We have 10 films that contain vanadium and want one with an ionisation energy of 7.792 eV, give or take 0.200 eV. Each candidate gets its own HSE06 calculation in VASP. We take the structures as relaxed with PBEsol and do not relax them again.

Each candidate's band gap comes from earlier calculations and appears in the table below.

```
candidate     crystal structure                     film  band gap (eV)
VGaC2(11-20)             P6_3mc                    8.3 Å           1.07
VGaS4(110)                 Cmcm                   16.9 Å           1.50
V2SeO4(010)                   –  12 Å, Se at the surface           1.57
LuVO4(110)             I4_1/amd                    7.4 Å           4.15
TaVO5(010)               P2_1/m                    7.4 Å           3.08
V2O5(010)                  Pmmn                   11.5 Å           2.58
BiVO4(110)             I4_1/amd                    5.2 Å           4.75
VBS4(100)                   I-4                    5.1 Å           1.60
YVO4(110)              I4_1/amd                    5.0 Å           4.70
V2SO4(010)                    –   12 Å, S at the surface           2.05
```

The search draws on a trend in earlier results for films that contain vanadium. Those with a larger band gap mostly show a higher ionisation energy.

First up is VGaS4(110), yielding 4.938 eV. That is too low, so we pick a crystal with a larger band gap: LuVO4(110), with 4.15 eV. It gives 8.690 eV. On a straight line, the target sits at a band gap around 3.52 eV. We pick TaVO5(010), whose band gap of 3.08 eV comes closest, and obtain 7.680 eV. This crystal fits the target, and the search finishes after three runs.